At which biaxial strain in the (001) plane does the mean nearest-neighbour distance of CoNi3Pd2 (Amm2) reach 2.4959 Å, within 0.0010 Å? Calculations with PET-OMat-S in UPET answer this. Runs can be made at -3.6, -2.4, -1.2 and 0 % only.

The search starts at -2.4 %. This gives 2.4876 Å. The result so far was too low. Since stretching a crystal usually moves its atoms apart, the next run used -1.2 %. It gave 2.4963 Å. The value is within the tolerance of the target, so the search stopped.